We want the strain along [010] under uniaxial stress at which HfTi2MoC4 (C2/m) has a volume per atom of 10.562 Å³, give or take 0.010 Å³. The runs below use PBEsol in VASP 6.6.1. You can't pick an arbitrary value here. Runs are possible only at -2.4, -1.2, 0, +1.2 and +2.4 %.

I started at 0 %, which gives 10.486 Å³.

The value so far is too low. Since stretching a crystal usually gives it more volume, the next setting to try is +2.4 %, and that gives 10.627 Å³.

A straight line through the last two runs reaches the target at about +1.3 %. The nearest available setting is +1.2 %, which gives 10.556 Å³.

The result is within the tolerance around the target, which ends the search after three runs.